A crystal with a maximum zone-centre phonon frequency without LO shift of 914.30 cm⁻¹, to within 30.00 cm⁻¹, is to be found among 13 crystals that contain oxygen. Each candidate is calculated in turn with MACE-MPA-0 in MACE. The mean atomic mass of each candidate is already known and is listed below.

| candidate | structure | mean atomic mass (u) |
|---|---|---|
| LaAl2Ga5O12 | R3 | 36.7 |
| VWO5 | I4mm | 45.0 |
| BaSr2Sn3O9 | Cmmm | 54.2 |
| Lu2O3 | P-3m1 | 79.6 |
| LiInO | P-42m | 45.9 |
| La4LuYO9 | Cm | 64.2 |
| Zr2HfTaO8 | C222 | 55.8 |
| Cs2Rb2Br2O | I4/mmm | 87.5 |
| Y2Te2O | P-6m2 | 89.8 |
| SrTi2SnO6 | P4/mmm | 39.8 |
| FeH2SeO5 | C2/c | 24.1 |
| Sr2ZrRuO6 | C2/m | 46.4 |
| Hf2NbVO8 | Cmm2 | 52.4 |

Among crystals that contain oxygen, a higher mean atomic mass has mostly been found together with a lower maximum zone-centre phonon frequency without LO shift in earlier results, and the selection was guided accordingly.

The search begins with Zr2HfTaO8, which gives 608.67 cm⁻¹. Since the value is too low, a candidate with a lower mean atomic mass is chosen. Sr2ZrRuO6 (46.4 u) gives 715.37 cm⁻¹. A straight line through the last two results puts the target at a mean atomic mass of about 28.9 u. Of the remaining candidates, FeH2SeO5 comes closest with 24.1 u, and it gives 3163.31 cm⁻¹. A straight line through the last two results puts the target at a mean atomic mass of about 44.6 u. Of the remaining candidates, VWO5 comes closest (45.0 u), and it gives 914.16 cm⁻¹. The target 914.30 cm⁻¹ is thereby met, so this crystal was taken as the one looked for.